It was to be determined at which pressure the volume per atom of HfWTeS3 (P3m1) comes to 21.515 Å³ within 0.050 Å³. Calculations were performed with VASP 6.6.1 at the r2SCAN+D3(BJ) level. Calculations can be performed only at the following settings: 0, 0.5, 1, 1.5 and 2 GPa.

A first calculation was made at 0 GPa, yielding 21.794 Å³. A value that is too high has been obtained up to this point. Since pressure lowers the volume per atom, the setting 1 GPa is selected next, and the result is 21.256 Å³. The last two results, joined by a straight line, place the target at about 0.52 GPa. At 0.5 GPa, the nearest setting available, 21.506 Å³ was obtained. The tolerance is met, and the search is concluded with three runs in total.